Which of these 10 films that contain gallium has a work function of 4.427 eV, to within 0.040 eV? We find out by calculating candidates one after another with PBEsol in GPAW 26.7.0. We already have the mean nearest-neighbour distance of every candidate from earlier calculations. The table sums it up.

```
candidate          crystal structure                     film  mean nearest-neighbour distance (Å)
Ta2AlGa4Sn(100)                    –   8 Å, Sn at the surface                                2.700
ScNbGa2(110)                  P4/mmm                    6.1 Å                                2.820
Al2GaPt3(110)                      –  13 Å, Ga at the surface                                2.593
SrAl2Ga2(010)                   Imm2                    4.5 Å                                2.766
AlGa2InCo4(110)                    –   8 Å, In at the surface                                2.425
Be2GaCo4Ge(11-20)               R-3m                    9.6 Å                                2.316
GaSn2Pb2(100)                   P2/c                   12.2 Å                                2.862
TiGa3(100)                         –   8 Å, Ga at the surface                                2.673
MnGaCo2(110)                 Heusler                    8.0 Å                                2.402
Zr3Ga2(100)                   P4/mbm                    3.6 Å                                2.779
```

Within films that contain gallium, the work function is mostly smaller when the mean nearest-neighbour distance is larger, based on earlier results. We lean on that here.

The first candidate is Be2GaCo4Ge(11-20), and its work function comes out at 4.998 eV. That is too high, so we move to a crystal with a larger mean nearest-neighbour distance: Al2GaPt3(110), at 2.593 Å. It gives 4.797 eV. Above target, so on to SrAl2Ga2(010), where the mean nearest-neighbour distance is larger (2.766 Å). It gives 3.856 eV. Linear estimate from the last two results: a mean nearest-neighbour distance of about 2.661 Å. Among the candidates left, TiGa3(100) is closest (2.673 Å) and gives 4.434 eV. That matches the target of 4.427 eV, and the search ends with this crystal.